We look among 12 crystals that contain aluminium for a shear modulus of 94 GPa, within 3 GPa. The shear modulus is computed for a single candidate at a time, using PBEsol in VASP.

Earlier calculations supply one number per candidate: its formation energy. The table gives these numbers.

| candidate | structure | formation energy (eV/atom) |
|---|---|---|
| AlGaIn2S6 | R3 | -0.68 |
| SrAl2P2 | P6_3/mmc | -0.72 |
| Al2InSb2As | Cm | -0.16 |
| Sr2AlBiO6 | P4/mmm | -2.28 |
| Hf2AlN | P6_3/mmc | -1.21 |
| Sr2NbAlO6 | P4/mmm | -3.09 |
| Al3Pd5 | Cmmm | -0.86 |
| Al4PN3 | Pm | -1.06 |
| Al3AsPN | P3m1 | -0.50 |
| AlGaCu2Se4 | I-4 | -0.53 |
| AlGeP | P3m1 | -0.33 |
| Al2CO | R3m | -1.10 |

Among crystals that contain aluminium, a higher formation energy mostly goes with a lower shear modulus, according to earlier results. The search uses this to pick the next candidate. For Sr2NbAlO6, the first candidate, the shear modulus is 114 GPa. To bring the value down, we need a higher formation energy. Sr2AlBiO6 has -2.28 eV/atom and gives 92 GPa. So the search has found its crystal. It took two runs.